Which of 12 crystals that contain ruthenium has a degree of spin polarisation near the Fermi level of 67.8 %, to within 3.0 %? The degree of spin polarisation near the Fermi level is calculated with LAK in VASP 6.6.1, one candidate at a time. Crystal structures were relaxed with PBE before these calculations.

The mean atomic mass of each candidate is already known and is listed below.

| candidate | mean atomic mass (u) |
|---|---|
| ZrRuPb2O6 (R3m) | 70.3 |
| BaSrRu2O6 (P4/mmm) | 52.3 |
| Sr2TiRuO6 (I4/m) | 42.0 |
| AlCoRu (I4mm) | 62.3 |
| BaRu2PbO6 (Imm2) | 64.3 |
| Sr2RuO4 (I4/mmm) | 48.6 |
| NiRu (P3m1) | 79.9 |
| Co7Ru (Cmm2) | 64.2 |
| GaRu3 (P6_3/mmc) | 93.2 |
| Fe2Ni3Pd2Ru (Pmm2) | 75.2 |
| Co2PdRuGe2 (P-6m2) | 78.4 |
| GaNi2Ru (Heusler) | 72.0 |

Among crystals that contain ruthenium, a higher mean atomic mass has mostly gone with a lower degree of spin polarisation near the Fermi level in earlier results. The search uses this as a guide, within crystals that contain ruthenium.

The search starts with NiRu, whose degree of spin polarisation near the Fermi level comes out at 31.0 %. The result falls short. Choosing a lower mean atomic mass leads to AlCoRu (62.3 u), which gives 46.2 %. That is too low, so next comes a crystal with a lower mean atomic mass: BaSrRu2O6, at 52.3 u. It gives 66.8 %. This is the crystal in question, and the search ends.